Target: a density of 3.925 g/cm³ (tolerance 0.008 g/cm³) for Li9BiSb2 (Immm), adjusted through the biaxial strain in the (001) plane. Method: SevenNet-l3i5, SevenNet 0.13.0. Within this data set, the setting takes the values -1.5, -0.75, 0, +0.75 and +1.5 % only.

Starting at −1.5 %, the calculation gives 4.025 g/cm³. It is known that stretching a crystal usually lowers its density. As the value so far is too high, the next run used 0 % and yielded 3.947 g/cm³. Drawing a straight line through the last two points places the target at about +0.42 %. The run at +0.75 %, the nearest available setting, gives 3.909 g/cm³. The results at the neighbouring settings 0 % and +0.75 % enclose the target of 3.925 g/cm³, and both miss it by more than the tolerance. The closest value, 3.909 g/cm³, belongs to +0.75 %. Linear interpolation places the target near +0.43 %.